Screening films that contain oxygen for a target electron affinity

Out of 11 films that contain oxygen, one is sought whose electron affinity equals 6.1 eV within 0.1 eV. The electron affinity is computed candidate by candidate with r2SCAN+D3(BJ) in the unnamed code. The crystal structures were relaxed beforehand with r2SCAN. The table below lists the band gap for each candidate. These values come from earlier calculations.

| candidate | crystal structure | film | band gap (eV) |
|---|---|---|---|
| Sr2HfSiO6(110) | Fm-3m | 8.2 Å | 1.6 |
| Nb2Cu3O8(001) | P-1 | 11.5 Å | 0.8 |
| LuGaO3(11-20) | R3c | 10.8 Å | 3.4 |
| Zn2CuAs2O8(001) | P-1 | 18.8 Å | 1.6 |
| CdSnO3(11-20) | R-3 | 11.0 Å | 1.6 |
| Ga2O3(001) | C2/m | 22.6 Å | 1.7 |
| KSbO3(10-11) | R-3 | 4.5 Å | 3.2 |
| La3LuO6(010) | Cm | 3.8 Å | 3.2 |
| SrBiIO2(100) | Cmcm | 11.7 Å | 2.0 |
| SrBiClO2(100) | Cmcm | 11.4 Å | 2.1 |
| NbAlO4(010) | Pbcn | 11.3 Å | 3.2 |

In films that contain oxygen, the electron affinity and the band gap have mostly varied in opposite directions in earlier results. The search relies on this tendency when choosing candidates.

First, NbAlO4(010) is examined. Its electron affinity is 3.9 eV. The value falls short of the target, so the search moves to a smaller band gap. The next candidate, SrBiClO2(100), has 2.1 eV. It yields 4.1 eV. Since the result is too low, a candidate with a smaller band gap is chosen. Nb2Cu3O8(001) has a band gap of 0.8 eV and gives 6.7 eV. Since the result is too high, a candidate with a larger band gap is chosen. Zn2CuAs2O8(001) has a band gap of 1.6 eV and gives 6.1 eV. With this result the sought crystal is found. The search is complete.